Which of 9 crystals of space group P-31m that contain tellurium has a lattice parameter a of 7.1253 Å, within 0.0200 Å? This was determined by calculating the lattice parameter a of one candidate at a time in the unnamed code with rVV10.

Already known for each candidate is the mean atomic mass, as listed here:

| candidate | mean atomic mass (u) |
|---|---|
| InGeTe3 | 114.0 |
| ScSiTe3 | 91.2 |
| GaGeTe3 | 105.0 |
| GeBiTe3 | 132.9 |
| AlSnTe3 | 105.7 |
| Ge2Te3 | 105.6 |
| AlPbTe3 | 123.4 |
| AlGeTe3 | 96.5 |
| AlSiTe3 | 87.6 |

Among crystals of space group P-31m that contain tellurium, mean atomic mass and lattice parameter a mostly rise together according to earlier results. This trend was used to pick the next candidate. For AlSiTe3, taken as the first candidate, 6.9664 Å is obtained. As the result is below the target, AlGeTe3 was chosen next for its higher mean atomic mass (96.5 u). This gives 7.0557 Å. Taking the last two results as a straight line, the target corresponds to a mean atomic mass of roughly 103.4 u. GaGeTe3 (105.0 u) is the nearest remaining candidate, and 7.1079 Å is obtained for it. The search therefore stops here, since this is the crystal that was sought.